Which of 16 crystals of four elements has a bulk modulus of 48.65 GPa, within 4.00 GPa? Candidates are calculated one at a time, using MACE-MPA-0+D3(BJ) in MACE. Earlier calculations supply the mean nearest-neighbour distance for each candidate. The table below gives them.

```
candidate          mean nearest-neighbour distance (Å)
Sc2GaInO6 (P-3m1)                                2.068
LaScNb2O8 (C2)                                   1.975
Lu2GaInO6 (P-6m2)                                2.057
YAl2InO6 (Cm)                                    1.856
MgZnCdSe3 (P3m1)                                 2.528
AlGa3In2Sb6 (Cm)                                 2.677
Na2TaNbO6 (P4/m)                                 2.093
Zn4SiSnO8 (F-43m)                                1.894
Ba2TaGaN4 (P4mm)                                 2.153
Li3AlGa2O6 (C2/m)                                1.984
NbCu3Te2S2 (Cmm2)                                2.396
Al3In2As3P2 (R3m)                                2.455
ErYV2O8 (I-4)                                    1.853
YGaCO (P6_3mc)                                   2.054
BaSrP4O12 (P2/m)                                 1.805
WMo3TeS7 (P3m1)                                  2.437
```

For crystals of four elements, mean nearest-neighbour distance and bulk modulus tend to move in opposite directions. Earlier results show a larger mean nearest-neighbour distance mostly paired with a lower bulk modulus. This steers the choice.

The search starts with Al3In2As3P2. The result is 77.15 GPa. The result exceeds the target. So the search moves to a larger mean nearest-neighbour distance, picking AlGa3In2Sb6 (2.677 Å). The result is 51.93 GPa. This crystal fits the requirement. No further candidates are needed.